I want to find the share of In replaced by Al at which the longitudinal speed of sound of Mg5In2 (C2/m) reaches 5.2 km/s, within 0.1 km/s, using PET-MAD-S 1.6 calculations in UPET 0.3.1. For this, I am restricted to runs at 25, 50, 75 and 100 %.

The first run, at 75 %, gives 5.7 km/s.

Too high. With a single point I cannot tell the direction, so I tried 100 % as well and got 6.4 km/s.

By a straight line through the last two results, the target lies at about 57 %. I ran the nearest setting, 50 %, and got 5.2 km/s.

That matches 5.2 km/s within tolerance. Done.